# Screening crystals that contain aluminium by elastic constant C12

Which of 14 crystals that contain aluminium has an elastic constant C12 of 170 GPa, within 5 GPa? The elastic constant C12 is calculated with PET-OMAD-S in UPET, one candidate at a time.

Known values of the formation energy, from earlier calculations:

\begin{tabular}{lrr}
\hline
candidate & structure & formation energy (eV/atom) \\
\hline
AlBSbP & R3m & -0.089 \\
Al3In2As5 & R3m & -0.316 \\
ScAlInN3 & P3m1 & -1.007 \\
Al2CuPt & P-3m1 & -0.454 \\
Al6GaBAs8 & P-42m & -0.304 \\
Al3Ga2Sb4As & R3m & -0.162 \\
AlIn4P5 & R3m & -0.260 \\
Al5GaPN5 & P3m1 & -1.130 \\
Al6AsP5 & P3m1 & -0.542 \\
La2Al6AgAu & P4mm & -0.503 \\
TaAl2W5 & P-4m2 & -0.062 \\
Ta3Al3N8 & R-3m & -1.174 \\
Al2InSbP2 & I-4m2 & -0.261 \\
AlB2N3 & P3m1 & -1.084 \\
\hline
\end{tabular}

Among crystals that contain aluminium, a higher formation energy has mostly gone with a lower elastic constant C12 in earlier results. The choice follows this trend.

AlB2N3 comes first. Its elastic constant C12 is 162 GPa. The last result is too low. A lower formation energy points to Al5GaPN5 (-1.130 eV/atom), which gives 112 GPa. The result of Al5GaPN5 is further from the target, not closer. So more than the formation energy is at work. The search goes on. Since the value is too low, Ta3Al3N8 is tried next for its lower formation energy of -1.174 eV/atom. It gives 173 GPa. This is the crystal that was looked for, so the search ends.